Calculations with PET-MAD-S 1.6 in UPET 0.3.1 are used to locate the biaxial strain in the (001) plane at which AlInSbAs (Pmm2) has a density of 4.889 g/cm³, within 0.005 g/cm³. Calculations are available only at -1, -0.5, 0, +0.5 and +1 %.

Beginning at 0 %, the calculation returns 4.899 g/cm³.

It is known that stretching a crystal usually lowers its density. Given a result that is too high, the search continued with +0.5 %, which gave 4.875 g/cm³.

The search ends without a suitable setting. The target 4.889 g/cm³ lies between the results for the neighbouring settings 0 % and +0.5 %, but neither falls within the tolerance. The closest is 0 %, with 4.899 g/cm³, and a straight line between the two results reaches the target at about +0.21 %.